The aim here is to find the share of Sb replaced by As that gives AlGa2InSb4 (Pm) a lattice parameter a of 6.99 Å, within 0.03 Å. I ran the calculations with PBEsol in the unnamed code. Runs can be done at 0, 25, 50, 75 and 100 % and at no other setting.

My first run was at 0 %. It gave 7.24 Å.

Starting from the extreme setting gave a result above the target, so there was only one direction left to go. I moved to 50 %, and the result was 6.99 Å. Since this lies within the tolerance, no further runs were needed. The search took two runs in total.